We have 15 crystals of space group I4/mmm and want one with a formation energy of -1.2585 eV/atom, within 0.1000 eV/atom. The formation energy is calculated for one candidate at a time, with MACE-MPA-0 using MACE 0.3.16.

Earlier calculations already give the mean nearest-neighbour distance of each candidate, as listed in the table below.

```
candidate   mean nearest-neighbour distance (Å)
LuNi2Ge2                                  2.496
Y2MgO4                                    2.048
Gd2SbO2                                   2.513
V7Ru                                      2.574
Hg4Pd5                                    2.808
ZrTi2Si2                                  2.525
Zn2Ni5Cu                                  2.532
Cd4Sb2O                                   2.514
Ta2NbCo2Cu                                2.674
Co2Pd                                     2.499
Mg3H2Cl4                                  2.138
SrSe2                                     2.687
Ti3CN2                                    2.114
CuPd3                                     2.736
NbSb5O6                                   2.234
```

In earlier results for crystals of space group I4/mmm, the mean nearest-neighbour distance and the formation energy have mostly risen together, so that a larger mean nearest-neighbour distance usually means a higher formation energy. We follow this pattern when choosing the next candidate. The first candidate is CuPd3, with a formation energy of -0.0582 eV/atom. This is too high, so a crystal with a smaller mean nearest-neighbour distance comes next: Co2Pd, with 2.499 Å. It gives 0.0447 eV/atom. Contrary to the rule of thumb, Co2Pd takes us further from the target. This shows that the mean nearest-neighbour distance is not the only thing that matters, and we go on. Since the result is above the target, we pick Mg3H2Cl4 with its smaller mean nearest-neighbour distance of 2.138 Å. That gives -1.2558 eV/atom. With this result the search ends: this crystal is the one that was looked for.